### Finding the share of P replaced by As at which InP (zinc blende) reaches a set density

Question: at which share of P replaced by As does the density of InP (zinc blende) reach 5.34 g/cm³, within 0.04 g/cm³? I answer it with r2SCAN calculations in GPAW. My calculations are restricted to 0, 25, 50, 75 and 100 %, so the answer has to come from those runs.

I start at 25 %, which gives 4.95 g/cm³. The value is below the target, but one point is not enough to know which way to go. At 75 % I get 5.37 g/cm³. That is within the tolerance, so I stop here after two runs. For exactly 5.34 g/cm³, interpolation between the runs gives a setting of about 71.4 %.